To find the biaxial strain in the (110) plane at which Al2Au (antifluorite) has a maximum zone-centre phonon frequency without LO shift of 278 cm⁻¹ (within 1 cm⁻¹), I ran a series of PBEsol calculations with SIESTA. We can run the calculation at -0.8, 0, +0.8 and +1.6 % and at no other setting.

A first calculation at 0 % comes out at 269 cm⁻¹. The value is below the target. With only one run there is no way to know which direction helps, so a second calculation at +1.6 % follows and yields 264 cm⁻¹. The change went the wrong way, so the next run is at -0.8 %, on the other side. That yields 278 cm⁻¹. This is close enough to the target of 278 cm⁻¹, and the search ends after three runs.